Runs with PBE+D3(BJ) in VASP are made on 10 crystals of four elements, one candidate at a time, to find one with a volume per atom of 17.5 Å³ to within 0.5 Å³.

For guidance, the known mean atomic mass of each candidate:

```
candidate,mean atomic mass (u)
HfTaSi2O8 (C2/m),45
ReW3Te4S4 (Pm),115
TaWMo2S8 (Pmm2),68
Ga2CdSiO6 (P-3m1),38
AlInTeSe2 (R3m),85
ZrHfV2S8 (C2/m),52
HfVPtTe6 (P3m1),132
VGaHg4O8 (F222),75
Al5InAs3N3 (P3m1),43
SiGeBi2Cl2 (Pmm2),98
```

The choice is steered by earlier results for crystals of four elements, in which mean atomic mass and volume per atom mostly rise together, a higher mean atomic mass going with a larger volume per atom.

We begin with Ga2CdSiO6. Its volume per atom is calculated as 11.5 Å³.

Too low. Moving to a higher mean atomic mass, we try TaWMo2S8 (68 u), which gives 17.6 Å³.

That matches the target of 17.5 Å³. Search closed after two runs.